Let's find a crystal among 9 films that contain tin whose ionisation energy is 6.8 eV, within 0.1 eV. We run VASP with PBEsol on one candidate at a time. The table below lists the mean nearest-neighbour distance for each candidate, taken from earlier calculations.

```
candidate         crystal structure                     film  mean nearest-neighbour distance (Å)
HfSnS4(100)                    P2_1                   12.4 Å                               2.4462
Cs2SnI6(111)                  Fm-3m                   20.0 Å                               3.1212
BaSn2PbS4(010)                 C2/m                   10.5 Å                               2.6921
PtSnS(001)                    P2_13                    6.1 Å                               2.3868
RbSn3(0001)                P6_3/mmc                   10.7 Å                               3.2089
GeSnO4(100)                   I-4m2                    7.8 Å                               1.8906
GeSnS2(010)                      Cm                    5.9 Å                               2.4264
Ge3Sn2Te5(11-20)                  –  10 Å, Sn at the surface                               2.8290
SnPbTeS(11-20)                  R3m                    4.3 Å                               2.7181
```

Earlier results for films that contain tin show that those with a larger mean nearest-neighbour distance mostly have a lower ionisation energy, and we use this to guide the choice.

The first candidate is Cs2SnI6(111), which gives 5.6 eV.

As the result falls short of the target, SnPbTeS(11-20), with a smaller mean nearest-neighbour distance of 2.7181 Å, is calculated next and gives 4.7 eV.

With SnPbTeS(11-20) we actually got further from the target, which the rule of thumb didn't predict. Clearly the mean nearest-neighbour distance doesn't decide everything. With the value below the target, GeSnO4(100) is tried next for its smaller mean nearest-neighbour distance of 1.8906 Å. The result is 6.8 eV.

That matches the target of 6.8 eV, and we can stop after three runs.